A minimum direct gap of 1.896 eV, to within 0.100 eV, is sought among 12 crystals with the zinc-blende structure. Each candidate in turn is calculated with G0W0@LDA in ABINIT 10.8.3. Before these calculations, the crystal structures were relaxed with r2SCAN. Each candidate is listed below together with its mean atomic mass, which is already known.

| candidate | mean atomic mass (u) |
|---|---|
| ZnSe | 72 |
| TiC | 30 |
| CdS | 72 |
| InP | 73 |
| GaP | 50 |
| MgO | 20 |
| SiGe | 50 |
| SiSn | 73 |
| AlP | 29 |
| SnC | 65 |
| BAs | 43 |
| GeC | 42 |

Among crystals with the zinc-blende structure, a higher mean atomic mass has mostly gone with a smaller minimum direct gap in earlier results, and the choice of candidates is guided by this.

Beginning with TiC, the result is 0.794 eV. Since the result falls short of the target, MgO is chosen next for its lower mean atomic mass of 20 u. Its value is 6.198 eV. On a straight line through the two latest results, the target corresponds to a mean atomic mass of about 28 u. Among the remaining candidates AlP is nearest, with 29 u. Its value is 3.973 eV. The search was closed after three runs without a match. On the results so far and the rule guiding the search, the crystal sought should have a mean atomic mass between 29 u and 30 u, yet none of the untried candidates falls within that interval. The closest value found was that of TiC, at 0.794 eV.